# PbTiO3 (P4mm): finding the strain along [001] under uniaxial stress that gives the wanted maximum zone-centre phonon frequency without LO shift

Goal for PbTiO3 (P4mm): find the strain along [001] under uniaxial stress that gives a maximum zone-centre phonon frequency without LO shift of 752.2 cm⁻¹, to within 0.5 cm⁻¹. Runs are done in VASP 6.6.1 at the PBE level. Calculations are limited to -1.6, -0.8, 0, +0.8 and +1.6 %.

The first setting tried is 0 %, which gives 749.6 cm⁻¹. Since the value is too low and the trend is unknown, a test run follows at -1.6 %: 743.4 cm⁻¹. On a linear estimate the target lies at about +0.67 %. The closest setting that can be run is +0.8 %: 752.0 cm⁻¹. This meets the target of 752.2 cm⁻¹. Search ends.

In the order they were carried out, the runs were as follows.

| strain (%) | max. phonon at Γ, no LO shift (cm⁻¹) |
|---|---|
| 0 | 749.6 |
| -1.6 | 743.4 |
| 0.8 | 752.0 |